Target elastic constant C12 45.53 GPa, tolerance 4.00 GPa, among 11 crystals of three elements. Calculations one candidate at a time, PBEsol in GPAW 26.7.0. Known mean nearest-neighbour distance per candidate, taken from previous calculations:

```
candidate  structure  mean nearest-neighbour distance (Å)
CsLiSe        P4/nmm                               2.9619
Hf3VC4         Pm-3m                               2.2599
Mg3CdTe4       P-43m                               2.7874
KLi2Sb       Heusler                               3.0843
TaSi3C4         P3m1                               1.9197
Ta2NbC3        P-3m1                               2.2163
Zn3CdSe4        P3m1                               2.4621
YInN2         P4/mmm                               2.3806
TiWGe2          P4mm                               2.6712
Na3SbS4        I-43m                               2.5627
LiAl2Rh      Heusler                               2.5988
```

Guide for the search: in crystals of three elements, earlier results pair a larger mean nearest-neighbour distance mostly with a lower elastic constant C12.

First run on YInN2: 76.56 GPa. A larger mean nearest-neighbour distance should lower the result. Candidate Na3SbS4 (2.5627 Å) gives 14.12 GPa. A straight line through the last two results puts the target at a mean nearest-neighbour distance of about 2.4711 Å. Nearest among those left: Zn3CdSe4 (2.4621 Å), giving 46.27 GPa. That matches the target within tolerance. The search ends with this crystal.